### Finding one of the crystals of space group P6_3mc with the wanted elastic constant C33

We set out to find which of 15 crystals of space group P6_3mc has an elastic constant C33 of 105 GPa, within 10 GPa, calculating the elastic constant C33 with PET-OMat-S in UPET for one candidate at a time.

For each of the candidates, the volume per atom is available from previous calculations, as shown below.

<table>
<tr><th>candidate</th><th>volume per atom (Å³)</th></tr>
<tr><td>Si2SnC3</td><td>12.393</td></tr>
<tr><td>VGaC2</td><td>12.100</td></tr>
<tr><td>Ga2InAs3</td><td>25.767</td></tr>
<tr><td>ScGaAu</td><td>18.672</td></tr>
<tr><td>VAlC2</td><td>11.819</td></tr>
<tr><td>Cs6ZnSe4</td><td>42.512</td></tr>
<tr><td>ZnS</td><td>20.215</td></tr>
<tr><td>TiAlWC</td><td>13.496</td></tr>
<tr><td>TaAlC2</td><td>13.264</td></tr>
<tr><td>Zn2CdSe3</td><td>25.654</td></tr>
<tr><td>AlGaInAs3</td><td>25.595</td></tr>
<tr><td>AlGaInP3</td><td>22.659</td></tr>
<tr><td>KMgAs</td><td>33.592</td></tr>
<tr><td>Ga2InP3</td><td>22.710</td></tr>
<tr><td>AlGaInSb3</td><td>32.252</td></tr>
</table>

The selection was guided by the trend seen earlier for crystals of space group P6_3mc, in which a larger volume per atom mostly comes with a lower elastic constant C33.

The first candidate was VAlC2, whose elastic constant C33 came out as 173 GPa.

With the value above the target, we moved to ScGaAu, whose volume per atom of 18.672 Å³ is larger, and found 99 GPa.

With this result the sought crystal had been found, and no further candidates were examined.